**Finding the strain along [010] under uniaxial stress that gives Mo4SeS7 (Pm) the wanted volume per atom**

Our question is this: which strain along [010] under uniaxial stress brings the volume per atom of Mo4SeS7 (Pm) to 17.82 Å³, to within 0.01 Å³? To find out, we run calculations with PBE+D3(BJ) in VASP 6.6.1. Only the settings 0, +0.75, +1.5 and +2.25 % can be used for the runs, so we have to pick from this list.

For a start, we try 0 %, which gives 17.58 Å³.

The value so far is too low. Since stretching a crystal usually gives it more volume, the next run uses +1.5 %, and it gives 17.74 Å³.

With a straight line through the two latest results, we expect the target near +2.25 %. The nearest setting we have is +2.25 %, and there we get 17.82 Å³.

That is close enough to the target of 17.82 Å³, so the search stops here after three runs.